Among 8 crystals that contain molybdenum, we look for a crystal whose Young's modulus equals 172.30 GPa within 4.00 GPa. Each candidate is calculated in turn with SevenNet-l3i5 in SevenNet. The table below lists the mean nearest-neighbour distance of each candidate from earlier calculations.

```json
[
  {"candidate": "Co2Mo3Si3", "structure": "Cmcm", "mean nearest-neighbour distance (Å)": 2.3322},
  {"candidate": "NbVMoSi6", "structure": "P2", "mean nearest-neighbour distance (Å)": 2.5114},
  {"candidate": "W2MoSi4Ge2", "structure": "Imm2", "mean nearest-neighbour distance (Å)": 2.6469},
  {"candidate": "AlFe2Mo", "structure": "Heusler", "mean nearest-neighbour distance (Å)": 2.5351},
  {"candidate": "NiMo", "structure": "P4/mmm", "mean nearest-neighbour distance (Å)": 2.6067},
  {"candidate": "TiMo", "structure": "CsCl type", "mean nearest-neighbour distance (Å)": 2.7416},
  {"candidate": "Nb3Mo", "structure": "Fm-3m", "mean nearest-neighbour distance (Å)": 2.8399},
  {"candidate": "Hf3Mo3Si2C4", "structure": "P-3m1", "mean nearest-neighbour distance (Å)": 2.2817}
]
```

Among crystals that contain molybdenum, a larger mean nearest-neighbour distance mostly goes with a lower Young's modulus in earlier results. We use this trend to choose the next candidate.

For NiMo, the first candidate, we obtain a Young's modulus of 160.65 GPa. The value falls short of the target, and we choose AlFe2Mo, whose mean nearest-neighbour distance is smaller at 2.5351 Å. It gives 148.51 GPa. Contrary to the rule of thumb, AlFe2Mo lands further from the target, which shows that mean nearest-neighbour distance is not all that counts. The search goes on. Being below the target, this points to a crystal with a smaller mean nearest-neighbour distance, and NbVMoSi6, at 2.5114 Å, yields 173.29 GPa. This crystal is the one sought, and the search ends.